I am searching 12 crystals that contain tin for a longitudinal speed of sound of 4.65 km/s, within 0.20 km/s, calculating one candidate at a time with PET-OMat-S in UPET.

Known beforehand for all candidates: the mean atomic mass, as follows.

\begin{tabular}{lr}
\hline
candidate & mean atomic mass (u) \\
\hline
Mg3Si2Ge2SnN8 (P1) & 31.57 \\
MgNi2Sn (Heusler) & 65.10 \\
Si4Ge7Sn3 (R3m) & 69.78 \\
Sr4Ca4GeSn3 (Pm) & 78.30 \\
GeSnC6 (P-42m) & 32.93 \\
K2WSnO6 (P4/mmm) & 47.67 \\
Si5SnC6 (Cm) & 27.60 \\
Mg2SnS3 (P-3m1) & 43.92 \\
ZnSn5Se5S (Pm) & 90.49 \\
ZnCuAgSnSe4 (C2) & 83.92 \\
NiCuAu2Sn2 (Immm) & 125.60 \\
In4Ni5Sn (Cm) & 87.15 \\
\hline
\end{tabular}

Previous results for crystals that contain tin link a higher mean atomic mass with a lower longitudinal speed of sound in most cases, and I choose the next candidate with that in mind.

Starting with ZnCuAgSnSe4, I get a longitudinal speed of sound of 3.71 km/s.

To bring the value up I chose Si4Ge7Sn3, whose mean atomic mass of 69.78 u is lower. Its result is 4.77 km/s.

This is within tolerance, so the search ends here after two runs.